**Control of the lattice parameter c of MgZn3O4 (Amm2) by share of Zn replaced by Cd**

This search seeks the share of Zn replaced by Cd at which the lattice parameter c of MgZn3O4 (Amm2) equals 9.812 Å within 0.040 Å, computed with PBEsol in VASP 6.6.1. The accessible settings are restricted to 0, 33.3, 66.7 and 100 %.

The run at 100 % returns 9.924 Å.

The first run, at an extreme setting, gave a value too high, so only settings on one side remain. 66.7 % is next and gives 9.800 Å.

This is within tolerance, and the search ends.

Between the runs, interpolation gives about 69.9 % for exactly 9.812 Å.